Finding the biaxial strain in the (001) plane that gives KTaO3 (cubic perovskite) a chosen density

Our task is to find the biaxial strain in the (001) plane at which KTaO3 (cubic perovskite) has a density of 7.3 g/cm³, within 0.1 g/cm³. Calculations with r2SCAN, run in VASP 6.6.1, will answer it. We can carry out runs at -2.4, -1.2, 0, +1.2 and +2.4 % and at no other settings.

At 0 %, the starting point, the result is 7.0 g/cm³.

So far the value is too low. Physics gives a clear hint here: stretching a crystal usually lowers its density. Following that hint, we move to −2.4 % and obtain 7.3 g/cm³.

This result lies within the tolerance, which completes the search.